**A worked search: minimum direct gap across crystals that contain chlorine**

Which crystal should we pick? The candidates are 13 crystals that contain chlorine. The goal is a minimum direct gap of 2.567 eV, within 0.200 eV. We compute the minimum direct gap of each candidate separately, with HSE06@PBE in GPAW. A note on structures. These were relaxed with rev-vdW-DF2 before the calculations here. The table below lists the mean atomic mass of each candidate. These values are already known.

```
candidate	mean atomic mass (u)
AgBiSCl2 (Cmcm)	84
BiTeCl (P6_3mc)	124
Ga2NCl (Pmn2_1)	47
CaCl2 (R-3m)	37
GeSnPCl (Pmn2_1)	64
Ca3SnCl8 (P3m1)	44
HfCl4 (P2/c)	64
ZnCl2 (R-3m)	45
WCl2O2 (Pmc2_1)	57
CaSnCl4 (P4/nmm)	50
MoSiN2Cl4 (Amm2)	37
Ge3SnAsS2Cl (Pm)	64
PdBrCl (Cc)	74
```

For crystals that contain chlorine, past results show a trend. When the mean atomic mass is higher, the minimum direct gap is mostly smaller. We let this guide the search.

Candidate one is ZnCl2, with a result of 5.715 eV. Above the target, so the next candidate should have a higher mean atomic mass. PdBrCl, at 74 u, gives 2.423 eV. So this is the crystal that matches the target of 2.567 eV. The search ends.